This section follows a search for the pressure that gives NaNO3 (R-3c) a mean nearest-neighbour distance of 1.4817 Å, within 0.0020 Å, the mean nearest-neighbour distance being calculated with PBE in VASP. Only the settings 0, 1.5, 3 and 6 GPa are open to calculation, which means that the value in question has to be located within this fixed set.

At 1.5 GPa, the starting point, the result is 1.4917 Å. It is known that pressure usually brings the atoms closer together. With the current value too high, this fixes the side on which the search must continue, and the run with 3 GPa returned 1.4831 Å. With this value inside the tolerance, the search comes to an end.